Finding the biaxial strain in the (001) plane at which Ge4TeSe3 (Pm) reaches a chosen mean nearest-neighbour distance

We want to find the biaxial strain in the (001) plane at which Ge4TeSe3 (Pm) has a mean nearest-neighbour distance of 2.5708 Å, within 0.0005 Å. The runs are done with r2SCAN+rVV10, using VASP 6.6.1. We should keep in mind that runs can only be made at the following settings: -3.6, -2.4, -1.2 and 0 %.

A first run at −1.2 % yields 2.5681 Å. The value so far is too low. Since stretching a crystal usually moves its atoms apart, the next setting should lie on the side this indicates, and so we take 0 %, which gives 2.5706 Å. With this the target of 2.5708 Å is reached within the tolerance, and the search ends after two runs.